We want to find the biaxial strain in the (010) plane at which Ge2TeSe (Cm) has a minimum direct gap of 0.869 eV, to within 0.006 eV. The calculations are done with r2SCAN in GPAW 26.7.0. The runs can only be carried out at the following settings: -2, -1, 0, +1 and +2 %.

Run 1 is made at 0 %. Result: 0.820 eV. The value is below the target. A single run does not show the direction, so we try +1 % next and obtain 0.857 eV. Right direction, not far enough. A run at +2 % gives 0.885 eV. Since +1 % and +2 % are adjacent settings and their results lie on opposite sides of the target of 0.869 eV, the search cannot go further. Neither is close enough. Of the two, +1 % comes nearer, giving 0.857 eV. Drawing a straight line between the two results, the target would lie at about +1.4 %.